The question addressed was which of 9 crystals of space group P3m1 attains an elastic constant C13 of 47.7 GPa, within 5.0 GPa. The elastic constant C13 was calculated successively for single candidates, using PET-MAD-S 1.6 with UPET 0.3.1.

For each candidate, the mean nearest-neighbour distance was determined in earlier calculations. These values are listed in the following table.

```
candidate	mean nearest-neighbour distance (Å)
Al2GaSb2N	2.31
AlGa2AsN2	2.00
HfSi4C5	1.91
Ga3In2BSb6	2.60
MgCd2AsP	2.69
ZnHgS2	2.39
HgPbBi2	2.94
VW2CN2	2.14
Nb4As3C	2.51
```

In earlier results for crystals of space group P3m1, candidates with a larger mean nearest-neighbour distance mostly showed a lower elastic constant C13. The search is directed accordingly.

1. For AlGa2AsN2, calculated first, the result was 85.5 GPa.
2. A result above the target was obtained, so Al2GaSb2N was selected, having a larger mean nearest-neighbour distance of 2.31 Å. The calculation gave 46.4 GPa.

The target of 47.7 GPa is thus met within the tolerance, and the search is concluded after two runs.